**A search among crystals of two elements for a wanted value of Young's modulus**

The question is which of 10 crystals of two elements has a Young's modulus of 45 GPa, within 4 GPa. The Young's modulus was calculated for one candidate at a time, with SevenNet-0 in SevenNet. Listed here is the mean nearest-neighbour distance of each candidate, as obtained in earlier calculations.

| candidate | structure | mean nearest-neighbour distance (Å) |
|---|---|---|
| Ti2V | P-6m2 | 2.64 |
| LiMg | CsCl type | 2.97 |
| Ge15C | Amm2 | 2.37 |
| Ni3Cu5 | P2/m | 2.50 |
| MnZn3 | Cu3Au type | 2.69 |
| LaAs | P6_3/mmc | 3.02 |
| FeCo4 | I4/mmm | 2.42 |
| LiHf5 | P-62m | 2.98 |
| HfO2 | I4_1/amd | 2.07 |
| Co3Pd2 | C2/m | 2.52 |

The choice of the next candidate is guided by earlier results for crystals of two elements, in which a larger mean nearest-neighbour distance mostly coincided with a lower Young's modulus.

Starting with Co3Pd2, the result is 108 GPa. That is too high, so the next candidate should have a larger mean nearest-neighbour distance: LiHf5, at 2.98 Å. It gave 43 GPa. This crystal is accordingly the one that was being looked for, and no further candidates need to be examined.